We look for the biaxial strain in the (001) plane that brings the in-plane stress of Ba2HfTiO6 (P4/mmm) to -5.530 GPa (tolerance 0.600 GPa), using r2SCAN in the unnamed code. Runs are possible only at -1.5, -0.75, +0.75 and +1.5 %.

Starting at +1.5 %, the calculation returns 5.073 GPa. The value so far is too high. Since more stretching needs more tensile stress, the next run uses -0.75 %. It gives -2.847 GPa. The linear estimate from the last two runs is about -1.51 %. We run at -1.5 %, the closest available setting, and get -5.933 GPa. That is within the tolerance. The search ends after three runs.